The lattice parameter c of BaTiO3 (P4mm) depends on the pressure. We look for the setting that gives 3.9878 Å, within 0.0070 Å. Each run uses PET-OMAD-S in UPET. Our data set gives results at 0, 2, 4 and 8 GPa only.

The search starts at 0 GPa, with a result of 4.0664 Å. Physics points the way here: pressure usually shortens the lattice parameters. With the value too high, we pick 4 GPa. The result is 3.9836 Å. The result is within the tolerance, so no further run is needed. The runs bracket the target. Interpolation places exactly 3.9878 Å near 3.80 GPa.